## Which of the crystals that contain selenium has the wanted elastic constant C11

Among 15 crystals that contain selenium, we look for one with an elastic constant C11 of 90.09 GPa ± 1.00 GPa. Candidates are calculated one by one with PET-OMat-S in UPET. From earlier calculations, the candidates have the following volumes per atom:

```
candidate,structure,volume per atom (Å³)
CaCuGeSe3,P-6,24.00
Mg2Zn3SeS4,R3m,22.03
ZrSn3Se8,R-3m,27.77
Hg6Te3Se2S,P3m1,33.20
Hf5Se4,I4/m,21.31
SnPb2Te2Se,P-3m1,32.78
Hg8SeS7,P3m1,27.45
NaAsTeSe,P3m1,34.68
Mg8Te3SeS4,P3m1,27.44
AlCdSbSe,R3m,29.92
Pb5Se3S2,R-3m,28.81
NaCu4Se4,P-3m1,19.81
CdPb3Se2S2,R-3m,26.83
La4Se3,R-3m,31.16
Cd6TeSeS4,P3m1,28.34
```

In earlier results for crystals that contain selenium, volumes per atom and elastic constants C11 mostly move in opposite directions. A larger volume per atom thus suggests a lower elastic constant C11. First candidate: Hg8SeS7, with 70.08 GPa. The result is below the target. A smaller volume per atom is needed, so Mg2Zn3SeS4 (22.03 Å³) comes next and gives 93.60 GPa. The last two results give a linear estimate of about 22.84 Å³ for the volume per atom. Among the rest, CaCuGeSe3 (24.00 Å³) is nearest. It gives 89.46 GPa. With this result the target 90.09 GPa is met, and this crystal is the answer.